# Finding a suitable elastic constant C33 among crystals that contain boron

Among 10 crystals that contain boron, the aim was to find one with an elastic constant C33 of 71.2 GPa, within 9.0 GPa. Each candidate was calculated separately with PET-OMAD-S in UPET. The following table gives the formation energy of the candidates, which had been calculated earlier.

| candidate | formation energy (eV/atom) |
|---|---|
| GaB2SbAs2 (I-4m2) | 0.1298 |
| In2B2Sb3P (P3m1) | 0.2755 |
| GaInBAs3 (P3m1) | 0.0799 |
| InGeB (P6_3/mmc) | 0.4243 |
| GaAg2BS4 (I-4) | -0.4111 |
| Mg3TiB8 (P6/mmm) | -0.3377 |
| In4B2Sb3P3 (P3m1) | 0.1154 |
| InB2P3 (I-4m2) | -0.0746 |
| InBSb2 (P-4m2) | 0.3581 |
| Ta2Nb2BC (P-3m1) | -0.4720 |

For crystals that contain boron, earlier results had shown that a higher formation energy mostly went with a lower elastic constant C33. The next candidate was chosen with this in mind. I started with GaInBAs3, which gave 166.2 GPa. The value was too high. The next candidate therefore had a higher formation energy: InGeB, with 0.4243 eV/atom, which gave 69.7 GPa. This matched the target of 71.2 GPa, and the search was stopped.